Which of 8 crystals of space group I-42d that contain phosphorus has an elastic constant C44 of 44.1 GPa, within 1.0 GPa? We calculated the elastic constant C44 for one candidate at a time with r2SCAN in VASP 6.6.1. From earlier calculations, the candidates have the following volumes per atom:

| candidate | volume per atom (Å³) |
|---|---|
| CdGeP2 | 22.468 |
| MgPbP2 | 26.414 |
| MgSiP2 | 20.776 |
| MgGeP2 | 21.985 |
| CdSiP2 | 21.229 |
| BeSnP2 | 19.874 |
| CuPN2 | 9.538 |
| CdPbP2 | 27.073 |

The choice is guided by earlier results for crystals of space group I-42d that contain phosphorus: in these, a larger volume per atom usually comes with a lower elastic constant C44. First up is BeSnP2: its elastic constant C44 comes out at 67.4 GPa. Too high. A larger volume per atom should help, so CdGeP2 (22.468 Å³) comes next, giving 52.9 GPa. That is too high, so next is a crystal with a larger volume per atom: MgPbP2, at 26.414 Å³. It gives 35.7 GPa. No crystal was found. On the evidence gathered and the rule steering the search, the volume per atom ought to lie between 22.468 Å³ and 26.414 Å³, and no untried candidate has a volume per atom in that range. The best result was MgPbP2's, at 35.7 GPa.